**Strain along [111] under uniaxial stress and the maximum zone-centre phonon frequency without LO shift of BN (zinc blende)**

Problem: determine the strain along [111] under uniaxial stress that gives BN (zinc blende) a maximum zone-centre phonon frequency without LO shift of 1046.26 cm⁻¹ ± 4.00 cm⁻¹. Method: GFN1-xTB, as run in tblite. Runs can be carried out at -3, -1.5, 0, +1.5 and +3 %, and at no other setting.

The search starts at 0 %. The result there is 1006.56 cm⁻¹. The result falls short of the target, but from one run alone the direction of change is unknown. A second run at +1.5 % gives 1004.76 cm⁻¹. The step was in the wrong direction. We go to the other side, to −1.5 %, and obtain 1045.65 cm⁻¹. This meets the target of 1046.26 cm⁻¹ within the tolerance. The search is complete.